This section follows a search for the biaxial strain in the (001) plane at which the band gap of ScAlGa6O12 (P1) equals 2.979 eV within 0.010 eV, using r2SCAN in the unnamed code. The atomic positions and cell shapes had already been relaxed with PBE before the present calculations. We cannot choose the setting freely, because runs are possible only at -0.75, 0, +0.75 and +1.5 %.

The search begins at 0 %, where the value is 3.140 eV. The result is too high, but from one point we cannot yet see the direction. A second run at +0.75 % gives 3.064 eV. A straight line through the last two runs reaches the target at about +1.59 %. The nearest setting available is +1.5 %, which gives 2.983 eV. The result therefore meets the target of 2.979 eV within the tolerance, and we end the search.